Finding the pressure at which AlIr (CsCl type) reaches a target volume per atom

Here the pressure is varied until the volume per atom of AlIr (CsCl type) comes to 13.356 Å³, allowing 0.020 Å³ either way. Each run is a PET-OMAD-S calculation in UPET. Only the following settings can be run: 0, 2, 4 and 8 GPa.

Starting at 4 GPa, the calculation gives 13.128 Å³.

So far the result is too low, and because pressure lowers the volume per atom, the search moves to 2 GPa. That run gives 13.237 Å³.

Drawing a straight line through the last two points puts the target near -0.2 GPa. I used 0 GPa, the closest available setting, and got 13.353 Å³.

That counts as a match for the target, and the search is finished after three runs.